The minimum direct gap of CdS (zinc blende) depends on the thickness of a film with (110) faces. We look for the setting that gives 1.75 eV, within 0.01 eV. Each run uses PBE+D3 in SIESTA 5.4.2. The runs exist for 6.2, 8.2, 10.3 and 12.4 Å, and for no other settings.

We start at 12.4 Å. The result is 1.68 eV. With the first run placed at the extreme end of the range and its result too low, the search could only move in one direction. 8.2 Å was therefore tried next, giving 1.86 eV. The target lies between the results at 8.2 Å and 12.4 Å. So we try 10.3 Å, between the two. It gives 1.75 eV. This lies within the tolerance of the target, so the search ends.